### Finding the right share of As replaced by N for a target mean nearest-neighbour distance in GaAs (zinc blende)

At which share of As replaced by N does the mean nearest-neighbour distance of GaAs (zinc blende) come to 1.9321 Å, within 0.0300 Å? I tried to answer this with PBEsol calculations in VASP 6.6.1. I could only run the calculations at 0, 25, 50, 75 and 100 %, so the answer has to come from those settings.

The first calculation, at 0 %, comes out at 2.4526 Å.

At the edge of the available range, the first setting gives a value above the target. The search is thus restricted to one side. Setting 25 % is tried next and yields 2.1988 Å.

Fitting a straight line to the last two runs points to about 51 %. The nearest setting, 50 %, gives 2.1336 Å.

That step went the right way but not far enough, so I went further, to 75 %. It gives 2.0531 Å.

The direction was right, the distance too short. At 100 %, further on, I get 1.9469 Å.

That is close enough to the target of 1.9321 Å, so the search ends after five runs.